I sought the pressure at which the density of Cd2TeS (R3m) reaches 5.33 g/cm³ within 0.01 g/cm³, using optB88-vdW calculations in VASP. Calculations can be carried out only at the following settings: 0, 0.5, 1 and 1.5 GPa.

I began at 0 GPa and obtained 5.21 g/cm³. The value obtained so far was too low. Since pressure raises the density, I chose 0.5 GPa as the next setting, which gave 5.27 g/cm³.

The last two runs, joined by a straight line, point to about 1.00 GPa. At 1 GPa, the closest available setting, I obtained 5.33 g/cm³. With this value inside the tolerance, I stopped the search after three runs in total.